# Which biaxial strain in the (0001) plane gives Al2O3 (R-3c) the density I want

This page records a search for the biaxial strain in the (0001) plane that brings the density of Al2O3 (R-3c) to 4.07 g/cm³ (tolerance 0.01 g/cm³), using PBEsol in VASP 6.6.1. I have -2, -1, 0, +1 and +2 % to choose from when setting up runs, and nothing in between.

I started at 0 %, which gives 3.95 g/cm³.
The result so far is too low. Since stretching a crystal usually lowers its density, I moved to -1 %, which gives 4.01 g/cm³.
Drawing a straight line through the last two results puts the target near -2.0 %. So next is -2 %, giving 4.07 g/cm³.
That is close enough to 4.07 g/cm³, so I ended the search here.